Screening crystals that contain copper for a chosen shear modulus

Which of 13 crystals that contain copper has a shear modulus of 17.09 GPa, within 1.00 GPa? To answer this, the shear modulus was calculated one candidate at a time using SevenNet-l3i5 in SevenNet.

For each of the candidates, the volume per atom had already been calculated previously, and the values are listed below.

| candidate | structure | volume per atom (Å³) |
|---|---|---|
| InCuAgPt | Pmmm | 16.6 |
| ZnCuTe2 | Pmc2_1 | 27.4 |
| CuAgGeS3 | Cm | 20.8 |
| ScGaCu2O4 | P-6m2 | 12.2 |
| Al2Cu2Rh | R3m | 13.8 |
| CoCu | WC type | 11.4 |
| CoCu3Sn4 | P-3m1 | 18.6 |
| Mg2Cu3Au | R-3m | 15.6 |
| Ce2CuO4 | I4/mmm | 13.5 |
| CuAu5Sn6 | P-3m1 | 23.1 |
| LiZr4CuS8 | F-43m | 20.9 |
| TaAl2Cu | P4/mmm | 14.8 |
| Co3Cu3Sn2 | Amm2 | 13.6 |

Earlier results for crystals that contain copper show that those with a larger volume per atom mostly have a lower shear modulus, and this trend was used to guide the choice of candidates.

Starting with Mg2Cu3Au, the shear modulus comes out as 29.26 GPa.

Because the last result is too high, CoCu3Sn4 was taken next, as its volume per atom of 18.6 Å³ is larger, and the calculation gives 16.93 GPa.

Since this result lies within the tolerance, this crystal is the one being looked for, and the search was complete after two runs.